Finding the biaxial strain in the (010) plane that gives Al2GaInO6 (Cm) the volume per atom we want

We run VASP with PBEsol on Al2GaInO6 (Cm) and change the biaxial strain in the (010) plane until the volume per atom lands on 10.53 Å³, within 0.02 Å³. Here the calculations cover -3, -2, -1 and 0 % and no other settings.

We start at 0 % and get 10.95 Å³. Right now we are too high. Here the physics helps: stretching a crystal usually gives it more volume. That points us to -1 %, which gives 10.80 Å³. We take a linear estimate through the last two runs: about -2.8 %. The nearest available setting, -3 %, gives 10.52 Å³. We are within the tolerance now, so we can stop. In total it takes three runs.